This part records a search among 11 crystals of space group R3m that contain carbon for an elastic constant C33 of 405.17 GPa, within 10.00 GPa. Each candidate was calculated on its own with PET-MAD-S 1.6 in UPET.

Earlier calculations give the formation energy for all candidates. I list them below.

```
candidate	formation energy (eV/atom)
HfWSiC	-0.385
Zr2Hf2C3N	-1.358
VMoC2	0.172
ZrNb4C2N3	-1.114
NbAlC	-0.301
GePb5C2	0.795
TaSi4Ge4C	0.332
TiWMoC2	-0.319
GeSn5C2	0.593
ZrMoSiC	-0.457
Si4Ge5C	0.252
```

I chose candidates using a trend from earlier results for crystals of space group R3m that contain carbon. Within this group, a higher formation energy is mostly accompanied by a lower elastic constant C33. The search began with VMoC2, which gave an elastic constant C33 of 301.52 GPa. To bring the value up, I turned to a crystal with a lower formation energy. That was HfWSiC, at -0.385 eV/atom, which gave 391.16 GPa. From a linear estimate through the last two results, the target lies near a formation energy of -0.472 eV/atom. The closest remaining candidate is ZrMoSiC, at -0.457 eV/atom. It gave 337.89 GPa. With ZrMoSiC the value moved away from the target, which the rule of thumb did not predict. The formation energy is not the whole story, and I continued. To bring the value up, I turned to a crystal with a lower formation energy. That was ZrNb4C2N3, at -1.114 eV/atom, which gave 366.12 GPa. Since the result was too low, the next candidate needed a lower formation energy. I chose Zr2Hf2C3N, with -1.358 eV/atom, and got 406.27 GPa. That matches the target of 405.17 GPa within the tolerance, which makes this crystal the one sought. The search took five runs.